Goal: among 12 crystals that contain zirconium, find one with a density of 3.70 g/cm³ within 0.20 g/cm³. Each candidate is calculated in turn with PBE using VASP 6.6.1.

Already known for every candidate is its mean atomic mass, given here.

```
candidate	mean atomic mass (u)
Zr2Pd2Te3 (P-3m1)	111.16
ZrGa2S2 (P6/mmm)	58.96
ZrWSe3 (F-43m)	102.40
ZrNbGe2 (P6mm)	82.35
BaZrO3 (P4mm)	55.31
Zr6InPb2 (P-62m)	119.62
ZrH6 (P4/mmm)	13.90
MgZrH5 (P4/mmm)	17.22
Zr3SnSe (P4/mmm)	94.27
Zr3Sb4 (P-43m)	108.67
ZrSiO4 (I4_1/amd)	30.55
Zr3TiC4 (Pmmm)	46.20
```

Earlier results for crystals that contain zirconium show that those with a higher mean atomic mass mostly have a higher density. This guides the choice.

A first calculation, for BaZrO3, returns 6.04 g/cm³. Since the result exceeds the target, ZrH6 follows, with a lower mean atomic mass of 13.90 u, and yields 1.67 g/cm³. From the last two results, a straight line points to a mean atomic mass near 33.14 u. Running ZrSiO4, at 30.55 u, gives 4.53 g/cm³. Drawing a straight line through the last two points suggests a mean atomic mass of roughly 25.72 u, so MgZrH5 (17.22 u) is next. It gives 3.68 g/cm³. This crystal is the one sought, matching 3.70 g/cm³. The search ends after four runs.